At which share of Sn replaced by Ge does the lattice parameter a of Sn2Sb (P2) reach 3.02 Å, within 0.01 Å? We answer this with PET-OMAD-S calculations in UPET 0.3.1. Only the settings 0, 12.5, 62.5, 87.5 and 100 % can be used.

First run: 0 %, giving 3.16 Å. The first run was at an end of the available range, and the result came out too high. This leaves settings on one side only. The next choice is 12.5 %, which gives 3.14 Å. Drawing a straight line through the last two results gives about 88 %. At 87.5 %, the nearest setting, the result is 3.02 Å. The result meets the target of 3.02 Å within the tolerance. The search ends after three runs.